Strain along [100] under uniaxial stress as a control parameter for the density of ZrTi3Si8 (C222)

Calculations at the PBEsol level with GPAW were used to find the strain along [100] under uniaxial stress for which the density of ZrTi3Si8 (C222) equals 4.319 g/cm³ to within 0.008 g/cm³. The search is limited to the values -2, -1, 0, +1 and +2 %, at which calculations can be performed.

The search was started at -2 %, where 4.474 g/cm³ was found. The value obtained so far was too high. Since stretching a crystal usually lowers its density, the search moved to 0 %, which gave 4.398 g/cm³. A straight line through the last two runs reaches the target at about +2.1 %. The nearest available setting, +2 %, gave 4.324 g/cm³. The deviation from the target of 4.319 g/cm³ is smaller than the tolerance, and the search was stopped at this point.